Finding the biaxial strain in the (100) plane that gives YScInN3 (I4mm) a target band gap

For YScInN3 (I4mm), I searched for the biaxial strain in the (100) plane that brings the band gap to 0.88 eV ± 0.01 eV. All runs used SCAN in VASP 6.6.1. I can only run calculations at the following settings: -3, -2, -1 and 0 %.

At 0 %, the first result was 1.07 eV. Because the first result was too high at the extreme setting, only one side of the range is left to search. I took -2 % next and obtained 0.96 eV. From a straight line through the last two runs I expected the target near -3.5 %. The run at -3 %, the nearest setting, gave 0.88 eV. The result lies within the tolerance of the target, so no further runs are needed.